Goal: among 10 crystals that contain tellurium, find one with a mean nearest-neighbour distance of 2.6251 Å within 0.0100 Å. Each candidate is calculated in turn with PBE+D3(BJ) using GPAW 26.7.0. For guidance, the known mean atomic mass of each candidate appears in the following table.

```
candidate          mean atomic mass (u)
GaCuTeSe (P-3m1)                  84.96
ZrHfTe2Se2 (C2/m)                113.81
TaMoTeS3 (P3m1)                   83.45
WTeS (P-6m2)                     114.50
Pt2TeSe2S (P3m1)                 117.96
Bi2TeSe2 (R-3m)                  140.70
Sb4TeSe4O (Cm)                    94.65
SbAsTeSe2 (P2/m)                  96.44
BeSiTeC (R3m)                     44.18
TiTe2 (CdI2 type)                101.02
```

Earlier results for crystals that contain tellurium show that those with a higher mean atomic mass mostly have a larger mean nearest-neighbour distance. This guides the choice. A first calculation, for Bi2TeSe2, returns 2.9461 Å. Since the result exceeds the target, TiTe2 follows, with a lower mean atomic mass of 101.02 u, and yields 2.7444 Å. Drawing a straight line through the last two points suggests a mean atomic mass of roughly 77.55 u, so TaMoTeS3 (83.45 u) is next. It gives 2.4986 Å. Linear estimate: a mean atomic mass near 92.49 u. The closest remaining candidate is Sb4TeSe4O at 94.65 u, which yields 2.6314 Å. That matches the target of 2.6251 Å, so this is the crystal the search was looking for. Total: four runs.